We looked for the share of I replaced by Br that brings the lattice parameter b of BiSeI (Pnma) to 4.120 Å (tolerance 0.007 Å), calculating with r2SCAN in VASP 6.6.1. Calculations can only be run at the following settings: 0, 25, 50, 75 and 100 %.

A first calculation at 75 % yields 4.163 Å.

The value lies above the target, so a second point at 100 % was calculated to fix the direction. It gives 4.118 Å. That meets the tolerance, and the search finishes after two runs.